The target is an electron affinity of 3.833 eV, with a tolerance of 0.060 eV, and the candidates are 13 sheets that contain selenium. Their electron affinity is calculated one by one with r2SCAN in GPAW 26.7.0. The crystal structures were not relaxed with the method used for the properties but, in a preceding step, with PBE+D3(BJ).

Earlier calculations give the band gap for each candidate, as shown in the following table.

```
candidate                            form  band gap (eV)
ZrSe2                            4 layers           0.52
GaSe        turned 180°, Se over a hollow           1.95
Al2SeS                           2 layers           1.97
Hf2TiSe6                     single layer           0.32
HfSn3Se8                     single layer           0.33
HfSe2                        single layer           0.86
InSe              turned 180°, Se over In           1.46
WSe2                             2 layers           1.43
Hf3Te2SeS3                   single layer           0.39
Ga2SeS                           2 layers           2.18
MoSe2                        single layer           1.64
PtSe2       parallel, Se over a deeper Se           0.36
MoSeS                            2 layers           0.95
```

The choice was guided by a trend seen in earlier results for sheets that contain selenium, namely that a larger band gap mostly comes with a smaller electron affinity.

The search begins with ZrSe2, for which the calculation gives 5.311 eV. As this is above the target, the next candidate is GaSe, whose band gap of 1.95 eV is larger. Its calculation yields 3.759 eV. The value falls short of the target, and the search therefore moves to a smaller band gap. For MoSe2, with a band gap of 1.64 eV, the result is 3.864 eV. With this result the search is complete: this crystal is the one that was looked for, and it took three runs to find it.